Selecting from crystals that contain magnesium by band gap

Which of 12 crystals that contain magnesium reaches a band gap of 1.469 eV, within 0.200 eV? To answer this, the band gap is computed with r2SCAN in VASP 6.6.1 for one candidate at a time. These calculations start from structures relaxed in a preceding step with LDA.

Already known for every candidate, the mean atomic mass is given in the following table.

```
candidate  structure  mean atomic mass (u)
MgZn3CdS5        R3m                 49.32
Mg3Cd5S8          Pm                 55.72
MgZnO2        P4/mmm                 30.42
MgO        rock salt                 20.15
LiMg2Ga      Heusler                 31.32
MgZnTe2         P3m1                 86.22
MgZn4HgS6        R3m                 56.56
MgS         P4_2/mnm                 28.18
MgTi2O5         Cmcm                 25.00
MgZnO2         Fd-3m                 30.42
MgGePb2N4        I-4                 70.92
Na2MgCd     P6_3/mmc                 45.67
```

Earlier results for crystals that contain magnesium indicate that a higher mean atomic mass mostly goes with a smaller band gap, and the workflow uses this to choose among the candidates.

The search starts with MgZnO2 (Fd-3m), and the calculation gives 3.692 eV.

This is too high, so the next candidate should have a higher mean atomic mass. The choice is Mg3Cd5S8, whose mean atomic mass is 55.72 u, and it gives 2.386 eV.

The linear estimate from the last two results is a mean atomic mass of about 73.48 u. Among those left, MgGePb2N4 lies closest (70.92 u) and gives 0.169 eV.

A linear estimate based on the last two results points to a mean atomic mass of about 62.01 u, so MgZn4HgS6, whose mean atomic mass of 56.56 u is nearest among those left, is calculated next. It gives 1.579 eV.

At 1.579 eV, the value for MgZn4HgS6 satisfies the target of 1.469 eV, so the search stops here after four runs.